Consider V2ZnO6 (C2). Calculations with PBEsol in the unnamed code are used to find the biaxial strain in the (100) plane at which its electronic permittivity equals 5.205, to within 0.040. We are restricted to the settings -1.5, -0.75, +0.75 and +1.5 %, and no other runs can be performed.

At -0.75 %, the starting point, the result is 4.741. The value is below the target. Since one run alone does not show the direction, we try +0.75 % next and obtain 4.548.

That step made things worse, so the next setting, -1.5 %, lies on the other side. It gives 5.214. That is close enough to 5.205 to meet the tolerance, and the search is therefore finished.